At which pressure does the density of CsAgO (I4/mmm) come to 5.9 g/cm³, within 0.1 g/cm³? This was answered with PBEsol calculations in VASP. Runs were possible only at 0, 2, 4 and 6 GPa.

A first calculation at 0 GPa returned 5.4 g/cm³. The last value came out too low. As pressure raises the density, the appropriate side was clear, and 4 GPa produced 6.2 g/cm³.

A linear estimate from the last two runs put the target near 2.5 GPa. The run at 2 GPa, the closest setting available, gave 5.8 g/cm³. The tolerance was met at this point, and the search for 5.9 g/cm³ was complete.